Crystals of three elements: search by volume per atom

Among 15 crystals of three elements, one with a volume per atom of 32.2 Å³ (tolerance 0.5 Å³) is wanted. Candidates are calculated singly with rVV10 in VASP 6.6.1. Known values of the mean atomic mass for the candidates:

```
candidate,structure,mean atomic mass (u)
Bi2TeSe2,R-3m,141
CdPtSb3,I4mm,135
W4Te5S3,P3m1,122
Sb2TeSe2,R-3m,106
Ga2TeSe,Pm,87
InBP2,P-6m2,47
V2Ge2Te5,P-3m1,98
NiPS3,C2/m,37
Hf3SnS8,P-3m1,76
Sb2As2S3,R-3m,70
InCuO,Pma2,65
LuMg6Sc,P-6m2,46
Sc2SnTe4,R-3m,103
W3MoS8,P-6m2,75
AlBAs2,P-3m1,47
```

Earlier results for crystals of three elements show that those with a higher mean atomic mass mostly have a larger volume per atom. This guides the choice of the next candidate.

1. First, InCuO is calculated, giving a volume per atom of 18.4 Å³.
2. Since the value is too low, we choose Bi2TeSe2, whose mean atomic mass is higher at 141 u. The result is 32.1 Å³.

The search therefore ends here, with this crystal as the one sought.